# Finding a crystal with a target elastic constant C44 among crystals that contain tin

We screen 9 crystals that contain tin for an elastic constant C44 of 38.2 GPa, allowing 3.0 GPa, with sequential MACE-MPA-0 calculations in MACE. Earlier calculations give the following values of formation energy for the candidates.

| candidate | structure | formation energy (eV/atom) |
|---|---|---|
| CdSnSb2 | I-42d | -0.04 |
| In2Ag3Sn | P4/mmm | 0.02 |
| SiSn3O8 | R-3 | -1.88 |
| MgSnPbTe3 | P3m1 | -0.51 |
| Ba2CeSnO6 | P4/mmm | -2.82 |
| CsSnI2Cl | P4/mmm | -1.26 |
| MgTiGeSnO6 | R3 | -2.24 |
| KGdSn2O6 | P4/mmm | -2.19 |
| Mn2GaCo4Sn | R-3m | -0.18 |

The choice of candidates follows a trend seen in earlier results for crystals that contain tin. In these, a higher formation energy usually comes with a lower elastic constant C44. Our first calculation, for CsSnI2Cl, gives 5.8 GPa. To bring the value up, we move to MgTiGeSnO6, which has a lower formation energy (-2.24 eV/atom). Its result is 38.3 GPa. With this result inside the tolerance, the search identifies this crystal and concludes after two runs.